### Which of the crystals that contain lithium comes closest to the wanted volume per atom

The goal is a crystal with a volume per atom of 23.33 Å³, within 0.50 Å³, from among 10 crystals that contain lithium. Each candidate is computed separately using PBE in SIESTA. Known values of mean atomic mass for the candidates are listed below.

```
candidate	mean atomic mass (u)
LiMnPO4 (Pnma)	22.4
Li2CdSnS4 (Pmn2_1)	46.7
LiNiO2 (I4_1/amd)	24.4
Li2Sn2O5 (Ccc2)	36.8
Li4SnO4 (I4/m)	23.4
NaLiMgC2O6 (R3)	15.8
NaLiBrCl (R3m)	36.3
LiAg (CsCl type)	57.4
Li7InO4 (C2/m)	18.9
LiLa3In4 (I4mm)	110.4
```

Earlier results for crystals that contain lithium show that those with a higher mean atomic mass mostly have a larger volume per atom. This guides the choice.

For the first candidate, LiMnPO4, the calculated volume per atom is 11.03 Å³.

This is too low, so a crystal with a higher mean atomic mass is next: Li2CdSnS4, with 46.7 u. It gives 23.64 Å³.

This crystal fulfils the condition. The search ends after two runs.